At which share of Cu replaced by Ag does the lattice parameter c of Mg3Cu5 (C222) reach 5.69 Å, within 0.02 Å? This is answered with PBEsol calculations in SIESTA. The accessible settings are limited to 0, 40, 60, 80 and 100 %, and no intermediate values can be run.

A first run at 0 % yields 5.26 Å. With the first run at the end of the available range and its result too low, all remaining candidates lie on one side. 60 % is tried next and gives 5.51 Å. The last step went the right way but not far enough, so the next run is at 80 %, further on. It gives 5.59 Å. Right direction, but not far enough yet. At 100 %, further along, the result is 5.68 Å. Here the result falls within the tolerance, which concludes the search.